# Screening crystals that contain titanium for a target bulk modulus

We search 13 crystals that contain titanium for a crystal with a bulk modulus of 170.0 GPa, accepting deviations up to 4.0 GPa. Each candidate is calculated separately with PET-OMat-S in UPET.

The starting point is the volume per atom of the candidates, taken from earlier calculations and given in the following table.

```
candidate    structure  volume per atom (Å³)
TiTaO4            Pmmm                  11.5
Ti3Ta3Al2C4      P-3m1                  13.2
Ti4Co4NiRu      P4/mmm                  13.0
TiNb3O8           P2/m                  11.9
TiMo2           P2_1/m                  15.9
Ti3Ta3Al2          R32                  17.1
Ti3Ga            Fm-3m                  16.5
Hf2Ti2NbN5        I4mm                  10.8
Ti2TaCo3            Cm                  13.7
Ti3VAl6Ni2        P2/m                  14.5
HfTiMo2Si4        C2/m                  15.5
Ti3NbSi8            Cm                  14.6
ZrTi6CrC4        P-6m2                  13.0
```

Since earlier results for crystals that contain titanium show a lower bulk modulus mostly accompanying a larger volume per atom, this relation serves as a guide in the search. As the first candidate we take TiTaO4. Its bulk modulus comes out at 218.0 GPa. This is too high, so the next candidate should have a larger volume per atom. We choose Ti2TaCo3, whose volume per atom is 13.7 Å³, and obtain 167.0 GPa. This lies within the tolerance around the target of 170.0 GPa, so this crystal is the one sought, found after two runs.